**Searching crystals of three elements for a given longitudinal speed of sound**

This search goes through 12 crystals of three elements for a longitudinal speed of sound of 2.96 km/s, within 0.20 km/s. PET-OMat-S calculations in UPET treat one candidate at a time.

The mean atomic mass of each candidate is already known:

```
candidate	structure	mean atomic mass (u)
Hg3SeS2	P3m1	124.1
Zr2BC	R-3m	51.3
Fe2NiW2	Cmmm	107.6
Zr2MnAl	Heusler	66.1
HfCuSn	P-62m	120.2
CoRhRu2	Pmm2	91.0
Mn2FeTe3	R32	91.4
CdFe6Si	R-3m	59.4
Cr2AsP	P-6m2	52.5
La2MoO6	P-31m	52.2
ZrTi2N3	Immm	38.2
Fe5Co3Pd2	P4/mmm	66.9
```

In earlier results for crystals of three elements, mean atomic mass and longitudinal speed of sound mostly move in opposite directions. A candidate with a higher mean atomic mass is therefore expected to have a lower longitudinal speed of sound. For La2MoO6, the first candidate, the longitudinal speed of sound comes out as 5.82 km/s. That is too high, so the next candidate has a higher mean atomic mass: Fe2NiW2, at 107.6 u. It gives 4.98 km/s. The last result is too high. A higher mean atomic mass points to Hg3SeS2 (124.1 u), which gives 3.04 km/s. That matches 2.96 km/s within the tolerance. The search stops after three runs.